What biaxial strain in the (001) plane puts the density of ZrNbO4 (P-4m2) at 6.310 g/cm³? Within 0.020 g/cm³ is good enough. We try settings one by one with PBEsol in VASP 6.6.1. The choices are -2.4, -1.2, 0, +1.2 and +2.4 %. Those are the only settings we can run.

Let's begin at 0 %. We get 6.430 g/cm³.
Right now we are too high. Here is the physics: stretching a crystal usually lowers its density. That points to +2.4 %. The result is 6.201 g/cm³.
Put a straight line through those two points. The target sits at roughly +1.3 %. We run +1.2 %, the nearest setting, and get 6.316 g/cm³.
This one is within the tolerance. So we are finished. It took three runs.